### Screening crystals of space group R3m for a target bulk modulus

Calculations with SevenNet-l3i5+D3(BJ) in SevenNet 0.13.0 are used to identify which of 13 crystals of space group R3m has a bulk modulus of 43.5 GPa, within 6.0 GPa. The candidates are treated one at a time.

The mean nearest-neighbour distance of each candidate is known from earlier calculations and is listed below.

| candidate | mean nearest-neighbour distance (Å) |
|---|---|
| WS2 | 2.41 |
| Al2AsP | 2.38 |
| InBiTeSe2 | 2.89 |
| AlGaSbAs | 2.50 |
| ScZnInO4 | 2.04 |
| YSc5In2N8 | 2.28 |
| Zn3Cd2Te5 | 2.69 |
| RbLiBrCl | 2.85 |
| Cs2HfI3Cl3 | 2.91 |
| In2CS | 2.28 |
| Ga3In2As4N | 2.35 |
| ScZnTlO4 | 2.07 |
| Zn3AlGaO6 | 1.95 |

Among crystals of space group R3m, a larger mean nearest-neighbour distance has mostly gone with a lower bulk modulus in earlier results, and the search makes use of this. A first calculation for AlGaSbAs yields 62.7 GPa. The result lies above the target. Moving to a larger mean nearest-neighbour distance, the next candidate is Zn3Cd2Te5, at 2.69 Å, and it gives 44.3 GPa. This crystal is therefore the one sought, and the search ends.